Finding a target lattice parameter a in crystals with the zinc-blende structure

Which of 12 crystals with the zinc-blende structure has a lattice parameter a of 5.7442 Å, within 0.0600 Å? We calculate the lattice parameter a one candidate at a time with PBE+SOC in VASP.

The table lists the known mean atomic mass of every candidate.

```
candidate  mean atomic mass (u)
BAs                          43
GaAs                         72
AlAs                         51
InSb                        118
AlP                          29
HfC                          95
GaSb                         96
InP                          73
BP                           21
SnC                          65
InAs                         95
GaP                          50
```

Earlier results show a trend for crystals with the zinc-blende structure. A higher mean atomic mass usually comes with a larger lattice parameter a. We choose candidates with this in mind. The first candidate is SnC. Its lattice parameter a comes out as 5.0980 Å. This is too low, so we pick a crystal with a higher mean atomic mass: GaSb, at 96 u. It gives 6.2179 Å. A straight line through the last two results puts the target at a mean atomic mass of about 83 u. Of the remaining crystals, InP comes nearest (73 u). It gives 5.9563 Å. The value is above the target. We move to a lower mean atomic mass and try GaAs (72 u), which gives 5.7510 Å. The result meets the target of 5.7442 Å, so this is our crystal.